## Strain along [11-20] under uniaxial stress as a means to set the mean nearest-neighbour distance of W2TeSe3 (P3m1)

This section finds the strain along [11-20] under uniaxial stress at which W2TeSe3 (P3m1) has a mean nearest-neighbour distance of 2.5855 Å, within 0.0008 Å. The runs use optB88-vdW in CP2K. The available runs are limited to -3, -2, -1 and 0 %.

The first run, at -2 %, gives 2.5903 Å. The next run uses -3 % and gives 2.5854 Å. This choice follows from the last result, which was too high, and from the fact that stretching a crystal usually moves its atoms apart. The search ends here. At -3 %, the value is 2.5854 Å, within the tolerance. It took two runs. Interpolating between the runs gives about -2.98 % for exactly 2.5855 Å.